**Searching crystals that contain iron for a given band gap**

Here's the question. We have 16 crystals that contain iron. Which one has a band gap of 4.19 eV, within 0.10 eV? We calculate the band gap with PBE0 in VASP 6.6.1, one candidate at a time. The structures weren't relaxed with the same method. That was done beforehand with PBEsol. Here's the mean atomic mass of each candidate. That part is known already.

```
candidate      structure  mean atomic mass (u)
FePO4             P3_121                  25.1
FePdAs2Se2          P2_1                  78.3
BaMgFeH6           F-43m                  24.8
NbFeSb      half-Heusler                  90.2
K2FeO4              Cmcm                  28.3
FeS2                Pnnm                  40.0
TiFe2PbO6             R3                  46.3
Na2FeO4             Cmcm                  23.7
ScFeBi2O6             R3                  61.5
FeSe2               Pnnm                  71.3
FeCu2SnS4           Fmm2                  53.7
SrMgFeH6           F-43m                  19.3
Rb2FeO4             Cmcm                  41.5
LiFePO4             Pnma                  22.5
TaFeSb      half-Heusler                 119.5
FeF2            P4_2/mnm                  31.3
```

Here is a useful trend. Among crystals that contain iron, when the mean atomic mass is higher, the band gap is mostly smaller. Earlier results show this. We follow it.

For SrMgFeH6, the band gap is 4.46 eV. That's our starting point. Above target. Next is BaMgFeH6, whose mean atomic mass is higher, at 24.8 u. We get 4.13 eV. That is within the tolerance of the target. So we have found it, after two runs.